Using PET-OMAD-S in UPET, we determined the strain along [11-20] under uniaxial stress required for the volume per atom of MgCdSeS (P3m1) to equal 25.56 Å³ within 0.01 Å³. Runs are available at 0, +1.2, +2.4 and +3.6 % and at no other settings.

An initial calculation at 0 % returned 25.36 Å³. The next setting, +1.2 %, was selected on physical grounds: the value so far was too low, and stretching a crystal usually gives it more volume. This run gave 25.43 Å³. The last two results, joined by a straight line, point to about +3.4 %. A calculation at the nearest available setting, +3.6 %, gave 25.56 Å³. The result is within the tolerance, and no further runs were needed. In total the search took three runs.

The following table gathers every run mentioned in this section, arranged in the order in which each was made.

```
strain (%)	volume per atom (Å³)
0	25.36
1.2	25.43
3.6	25.56
```